# The share of C replaced by Si at which C (diamond) reaches a given lattice parameter a

Let us ask at what share of C replaced by Si the lattice parameter a of C (diamond) equals 3.52 Å, allowing a tolerance of 0.09 Å. The answer comes from calculations with MEAM, made in LAMMPS 22 Jul 2025. We are restricted to the settings 0, 50, 87.5 and 100 %, since these are the only ones for which calculations can be run.

At 87.5 %, the starting point, the result is 5.20 Å. Since the value is too high and a single run gives no direction, a further run follows at 0 %. It gives 3.56 Å. This lies within the tolerance of the target, so the search ends after two runs.